For In5Sb2As3 (Cm), the share of In replaced by Al is sought at which the lattice parameter a equals 14.5053 Å to within 0.0500 Å. The lattice parameter a is calculated with PET-MAD-S 1.6 using UPET. Only the settings 0, 20, 60, 80 and 100 % were available for the calculations.

The initial run at 0 % returned 14.7232 Å. Because the first run was made at the extreme setting and its result was too high, the search can proceed in one direction only. The run at 60 % followed and gave 14.1928 Å. A straight line through the last two runs reaches the target at about 25 %. The nearest available setting, 20 %, gave 14.5044 Å. The target is thus met within the tolerance, and the search concludes.

The table below records each of these runs in the sequence in which it was performed.

```
share replaced (%)    a (Å)
0                   14.7232
60                  14.1928
20                  14.5044
```